I used r2SCAN+D3(BJ) in VASP 6.6.1 to find which of 12 crystals that contain phosphorus reaches a density of states near the Fermi level of 0.54 states/eV per atom. The tolerance was 0.02 states/eV per atom, and each run covered one candidate. The structures were not relaxed with the method used here. That step was done with PBE+D3(BJ). The mean atomic mass is already known for each candidate. Here it is:

| candidate | structure | mean atomic mass (u) |
|---|---|---|
| AlB3PN3 | Pmm2 | 16.55 |
| AuSbPI | Pmc2_1 | 119.15 |
| LiDyPCl | R3m | 58.97 |
| GaB3P2N2 | Cm | 24.01 |
| Ag2PH2Cl | Amm2 | 47.36 |
| SbP2 | P2_1/m | 61.24 |
| SnBi2P2I2 | R3m | 121.77 |
| GaAlP2 | P-3m1 | 39.66 |
| AlBP2 | P-3m1 | 24.93 |
| MgCuPCl | R3m | 38.57 |
| BPTe4 | I222 | 92.03 |
| MgCuPI | R3m | 61.43 |

Among crystals that contain phosphorus, a higher mean atomic mass mostly goes with a higher density of states near the Fermi level. That is what earlier results show. It guided my choice here.

The search began with MgCuPCl. That gives 0.26 states/eV per atom.

The result is below the target. I moved to a crystal with a higher mean atomic mass, BPTe4 with 92.03 u. It comes out at 0.23 states/eV per atom.

With BPTe4, the rule of thumb failed. Other factors besides mean atomic mass matter here. To bring the value up, the next pick had a higher mean atomic mass. It was SnBi2P2I2, whose mean atomic mass was 121.77 u, and the result was 0.55 states/eV per atom.

So this is the crystal that meets 0.54 states/eV per atom.